We require a crystal, from 8 films with (001) faces that contain oxygen, whose electron affinity is 1.91 eV (tolerance 0.10 eV). Each candidate is calculated in turn with SIESTA 5.4.2 at the vdW-DF-C09 level. Relaxed structures from PBE served as the starting point for these calculations. Earlier calculations give the following values of band gap for the candidates.

```
candidate,crystal structure,film,band gap (eV)
MgSiO3(001),–,"7 Å, O at the surface",3.205
TaNO(001),P2_1/c,5.2 Å,1.707
ZrTiO4(001),P2/c,7.7 Å,2.407
SiGeO4(001),P2/c,7.0 Å,2.550
HfO2(001),rutile,19.4 Å,3.623
Mg3Si3Se2O7(001),–,"7 Å, Se at the surface",0.958
Mg3Si3S2O7(001),–,"7 Å, S at the surface",1.610
NaLuO2(001),I4_1/amd,10.1 Å,3.114
```

Among films with (001) faces that contain oxygen, a larger band gap has generally gone with a smaller electron affinity in earlier results, and the search is steered accordingly.

The first calculation, for MgSiO3(001), yields 3.54 eV.

Since the value is too high, the search moves to a larger band gap and takes HfO2(001) (3.623 eV), which yields 1.89 eV.

That matches the target of 1.91 eV, so this is the crystal being looked for.